The task is to find which of 13 crystals that contain selenium has a longitudinal speed of sound of 4.008 km/s, to within 0.090 km/s. We work through the candidates one by one. The calculations use PET-OMat-S+D3(BJ) in UPET.

Earlier calculations give the volume per atom for each candidate. They are listed in the table below.

<table>
<tr><th>candidate</th><th>structure</th><th>volume per atom (Å³)</th></tr>
<tr><td>Zn2BeSeS2</td><td>P3m1</td><td>18.6</td></tr>
<tr><td>Cd4TeSeS2</td><td>Cm</td><td>28.3</td></tr>
<tr><td>Zn4Te2SeS</td><td>Pm</td><td>24.6</td></tr>
<tr><td>HgCdSe2</td><td>P3m1</td><td>29.2</td></tr>
<tr><td>Sb2TeSeS</td><td>C2/m</td><td>27.4</td></tr>
<tr><td>Zn2TeSe</td><td>R3m</td><td>25.4</td></tr>
<tr><td>Zn3Te2Se</td><td>P3m1</td><td>26.3</td></tr>
<tr><td>Al4SeC2S</td><td>I-4</td><td>15.7</td></tr>
<tr><td>Cd6Te4SeS</td><td>P3</td><td>31.9</td></tr>
<tr><td>CaYScTe2Se2</td><td>P2/m</td><td>28.5</td></tr>
<tr><td>Ga2TeSe2</td><td>P1</td><td>26.7</td></tr>
<tr><td>Zn8Te7Se</td><td>Pmm2</td><td>27.5</td></tr>
<tr><td>Mg5ZnHg2Se4S4</td><td>P1</td><td>24.4</td></tr>
</table>

I used a trend from earlier results for crystals that contain selenium. In these, a larger volume per atom mostly comes with a lower longitudinal speed of sound. The search begins with Cd6Te4SeS. Its longitudinal speed of sound is 3.285 km/s. The value is too low, so the next crystal needs a smaller volume per atom. We try CaYScTe2Se2 (28.5 Å³) and get 4.023 km/s. This result is within the tolerance, so the search is over. This is the crystal we wanted.